# The ionisation energy of films that contain phosphorus and the search for a specified value

This search examines 10 films that contain phosphorus for an ionisation energy of 7.86 eV, with a tolerance of 0.04 eV. Each candidate is calculated individually with WC, using Quantum ESPRESSO 7.5. Structural relaxation was carried out beforehand with a different method, PBE. Earlier calculations provide the band gap for every candidate, as given in the following table.

| candidate | crystal structure | film | band gap (eV) |
|---|---|---|---|
| InP(110) | zinc blende | 12.6 Å | 0.92 |
| B2PN(11-20) | P3m1 | 8.7 Å | 0.80 |
| BP(110) | zinc blende | 11.3 Å | 0.17 |
| Hf2P2S(10-11) | P-3m1 | 6.2 Å | 0.51 |
| Al3AsP2(010) | Imm2 | 11.8 Å | 1.01 |
| In2AsP(100) | Pmn2_1 | 6.4 Å | 0.58 |
| AlPO4(001) | P2_1 | 13.5 Å | 4.50 |
| AlP(110) | zinc blende | 7.8 Å | 1.36 |
| Al2GaP3(11-20) | P3m1 | 7.8 Å | 1.29 |
| Al5As4P(11-20) | R3m | 4.0 Å | 1.95 |

Since earlier results for films that contain phosphorus show a higher ionisation energy mostly where the band gap is larger, the candidates are chosen with this in view.

The first calculation, for Hf2P2S(10-11), gives 3.80 eV. As the result falls short of the target, the next candidate should have a larger band gap. AlPO4(001), at 4.50 eV, is chosen and yields 7.84 eV. This crystal therefore meets the target of 7.86 eV, and the search concludes after two runs.